Task: find the biaxial strain in the plane normal to [111] at which AlN (zinc blende) has a band gap of 3.87 eV (tolerance 0.01 eV). Calculations are run with r2SCAN in the unnamed code. Only the settings 0, +0.42, +0.83, +1.25, +1.67, +2.08 and +2.5 % are available for calculation.

At 0 %, 3.94 eV is obtained. +0.42 % was chosen next, because the first run, made at one end of the range, had given a value that was too high and left settings on only one side. It gave 3.90 eV. A straight line through the last two runs reaches the target at about +0.73 %. The nearest available setting, +0.83 %, gives 3.87 eV. This is within the tolerance, and the search ends.